# Finding the strain along [0001] under uniaxial stress that gives Si3C (P3m1) the wanted Fermi velocity

Here's a search for the strain along [0001] under uniaxial stress at which Si3C (P3m1) has a Fermi velocity of 5.45 ×10⁵ m/s (tolerance 0.06 ×10⁵ m/s). All runs are PBEsol, done in VASP. Runs are limited to -2.4, -1.2, 0, +1.2 and +2.4 %, and no other settings are available.

First run: 0 %, giving 5.79 ×10⁵ m/s. The value is above the target, but a single run doesn't show the direction. A second run at -1.2 % gives 5.44 ×10⁵ m/s. That's within the tolerance, so the search is done. For exactly 5.45 ×10⁵ m/s, interpolation between runs gives a setting of about -1.17 %.